The aim is to find the strain along [1-100] under uniaxial stress at which Al2InSb3 (P3m1) reaches a band gap of 0.37 eV, to within 0.01 eV. We use AM05 calculations, run in Quantum ESPRESSO. All calculations start from structures relaxed with PBE. Calculations are only available at the following settings: 0, +0.5, +1 and +1.5 %.

At 0 %, the first run gives 0.41 eV.

A first run at the outermost setting gave a value that was too high. The only way to go from there is toward the other end, so we tried +0.5 % next and got 0.38 eV.

That is within the tolerance, so the search stops here.